# Determination of the pressure at which Li2FeIrO4 (R-3m) attains a target lattice parameter c

To locate the pressure giving a lattice parameter c of 29.282 Å (within 0.030 Å) for Li2FeIrO4 (R-3m), a series of MACE-MPA-0 calculations was run in MACE. The grid of settings comprised 0, 1.5, 3 and 6 GPa only.

The search began at 0 GPa, where the value was 29.582 Å. The value obtained so far was too high. Since pressure usually shortens the lattice parameters, the next run used 1.5 GPa, which gave 29.408 Å. According to a linear estimate based on the last two runs, the target lay at about 2.6 GPa. The next run was therefore made at 3 GPa, giving 29.263 Å. The result met the target of 29.282 Å within the tolerance, so no further runs were made.